To find the biaxial strain in the (0001) plane that gives MgZnO2 (P3m1) a mean nearest-neighbour distance of 1.958 Å (within 0.002 Å), I ran VASP 6.6.1 with PBEsol at several settings. We can only run it at -3.6, -2.4, -1.2 and 0 %.

First I tried 0 %. The result was 1.973 Å. We are too high at this point. It is known that stretching a crystal usually moves its atoms apart. That points to -1.2 %, which gives 1.964 Å.

Drawing a straight line through the last two points gives about -2.0 %. The closest I could run was -2.4 %, which gave 1.954 Å. Between -2.4 % and -1.2 % there is no other setting. The target of 1.958 Å is between their results, yet neither is within the tolerance. So I stop here. The closest is -2.4 %, at 1.954 Å. Interpolating gives about -1.9 %.